Among 12 crystals of space group P3m1, the aim is to find a crystal with an effective hole mass of 1.5 mₑ, within 0.1 mₑ. Each candidate is calculated in turn, using PBEsol in VASP.

Each candidate's band gap has been calculated before, and the table below summarizes these results.

| candidate | band gap (eV) |
|---|---|
| BaTiSe3 | 0.496 |
| Ba3Sr2Ta2Nb2O15 | 3.046 |
| CdSnTeS | 0.426 |
| YAl3In2N6 | 1.105 |
| Cd8SeS7 | 0.684 |
| Al3SbAsP | 0.408 |
| Hf2SnPb3O9 | 2.966 |
| Mg4SiSnO8 | 2.928 |
| SiGe2SnO8 | 2.721 |
| CdS | 1.020 |
| Mg3Zn3Se5S | 1.696 |
| Sc6AlGaN8 | 0.801 |

Since, among crystals of space group P3m1, the effective hole mass has mostly been larger where the band gap is larger, the workflow takes this into account when choosing the next candidate.

1. The first calculation, for Hf2SnPb3O9, yields 0.9 mₑ.
2. This is too low, so the next candidate should have a larger band gap. The choice is Ba3Sr2Ta2Nb2O15, whose band gap is 3.046 eV, and it gives 1.5 mₑ.

With this value the crystal meets the requirement, and no further candidates need to be calculated.